## The biaxial strain in the (0001) plane that gives BiFeO3 (R3c) a chosen band gap

The band gap of BiFeO3 (R3c) should come to 2.247 eV, within 0.007 eV. The biaxial strain in the (0001) plane that achieves this is sought with PBE+U in SIESTA. The crystal structures were relaxed beforehand with PBEsol. At -1.5, -0.75, 0, +0.75 and +1.5 % a run is possible, and at no other setting.

The first run, at +0.75 %, gives 2.139 eV.

The value falls short of the target. To find the direction, a second run is made at 0 %. Result: 2.177 eV.

A straight line through the last two runs reaches the target near −1.38 %. The nearest available setting is −1.5 %, which gives 2.245 eV.

Here the search ends, since the result is within the tolerance.